The aim was to identify the pressure at which RbI (rock salt) has a band gap of 5.545 eV, within 0.030 eV. To this end, HSE06 calculations were carried out with Quantum ESPRESSO. The atomic positions and cell parameters had been optimized with PBEsol before these calculations were performed. No runs are possible at settings other than 0, 1, 2 and 4 GPa.

The first calculation, performed at 0 GPa, yielded 5.022 eV. The first run was performed at an end of the range of settings and fell short of the target. The remaining candidates therefore lay on one side only, and the calculation was repeated with 1 GPa, giving 5.202 eV.

The target is reached at about 2.9 GPa according to a straight line through the last two results. At 2 GPa, the closest available setting, 5.345 eV was found. Linear estimation from the last two runs gives approximately 3.4 GPa. The calculation was therefore performed at 4 GPa, the nearest setting available, and gave 5.526 eV. Agreement within the tolerance was thereby reached after four runs, and the search was ended.